Among 12 crystals that contain gallium, the aim was a bulk modulus of 66.6 GPa to within 4.0 GPa. Each candidate was calculated in turn with PET-MAD-S 1.6 in UPET 0.3.1.

Earlier calculations had given the volume per atom for every candidate, as listed below.

| candidate | structure | volume per atom (Å³) |
|---|---|---|
| ScGaP2 | R-3m | 17.982 |
| Al2GaSbP2 | P3m1 | 23.090 |
| AlGa5P2N4 | P3m1 | 13.833 |
| Y2GaIn2As | Amm2 | 23.257 |
| AlGa2InBiSbAs2 | Pm | 27.910 |
| GaIn3Sb4 | Cm | 33.421 |
| GaInSb2 | P3m1 | 31.994 |
| HfGaN2F | P-6m2 | 11.993 |
| Ga2In2Sb2AsP | Cm | 27.988 |
| GaIn2AuP4 | Pmm2 | 23.091 |
| GaIn3As2N2 | Pmm2 | 20.042 |
| Al2GaInSb4 | P-4m2 | 30.676 |

We relied on a trend seen earlier for crystals that contain gallium, where those with a larger volume per atom mostly had a lower bulk modulus.

For the first candidate, GaIn3As2N2, the bulk modulus came out as 89.8 GPa.

The result was above the target, so Y2GaIn2As came next, at a larger volume per atom of 23.257 Å³. It gave 47.5 GPa.

A straight line through the last two results put the target at a volume per atom of about 21.805 Å³. Of those left, Al2GaSbP2 came nearest, at 23.090 Å³, and gave 68.5 GPa.

With this result the crystal was identified, and the search was complete.